Using PBEsol in the unnamed code, I calculate the volume per atom of one candidate at a time until one of 12 crystals that contain sulfur reaches 24.4 Å³, within 0.2 Å³.

The table below gives the mean atomic mass of each candidate, which is known in advance.

<table>
<tr><th>candidate</th><th>structure</th><th>mean atomic mass (u)</th></tr>
<tr><td>InCuSeS</td><td>P1</td><td>72.35</td></tr>
<tr><td>SrCuSO</td><td>Cmcm</td><td>49.81</td></tr>
<tr><td>Ba2AlOsS6</td><td>Fm-3m</td><td>68.42</td></tr>
<tr><td>PbSeS</td><td>P4/mbm</td><td>106.08</td></tr>
<tr><td>TaTeS</td><td>I-4m2</td><td>113.54</td></tr>
<tr><td>In6S7</td><td>P2_1/m</td><td>70.26</td></tr>
<tr><td>Lu2S3</td><td>R-3c</td><td>89.22</td></tr>
<tr><td>Y2S3</td><td>Pbcn</td><td>54.80</td></tr>
<tr><td>InCuSeS</td><td>Pmm2</td><td>72.35</td></tr>
<tr><td>ScS</td><td>NiAs type</td><td>38.51</td></tr>
<tr><td>Y2Si2S7</td><td>C2/m</td><td>41.67</td></tr>
<tr><td>Zn5Se2S3</td><td>C2</td><td>58.10</td></tr>
</table>

Among crystals that contain sulfur, a higher mean atomic mass mostly goes with a larger volume per atom, as earlier results show. This tells me which candidate to try.

1. My first calculation is for Y2S3, and it gives 23.6 Å³.
2. Too low, so the next candidate should have a higher mean atomic mass. I pick Ba2AlOsS6, with 68.42 u, which gives 20.9 Å³.
3. For Ba2AlOsS6 the result went against the rule of thumb and away from the target. This tells me that more than the mean atomic mass matters, and I go on with the search. To bring the value up, I go to a crystal with a higher mean atomic mass: PbSeS (106.08 u). It gives 24.5 Å³.

This is the crystal I was looking for, so the search ends here.